The aim here is to find the pressure at which TiMo (Cmmm) attains a lattice parameter a of 3.16 Å, to within 0.01 Å. The lattice parameter a is computed with PET-OMat-S in UPET. It should be kept in mind that the calculations were restricted to 0, 4, 8, 12 and 16 GPa.

The first run, at 0 GPa, gives 3.18 Å.

The current value is too high, and the physics offers a clear guide here: pressure usually shortens the lattice parameters. Following this, the search turns to 8 GPa, where the value is 3.14 Å.

From a linear estimate based on the last two runs, the target should lie near 4.0 GPa. A run at the nearest available setting, 4 GPa, gives 3.16 Å.

That result is close enough to the target, so no further runs are needed. In total the search took three runs.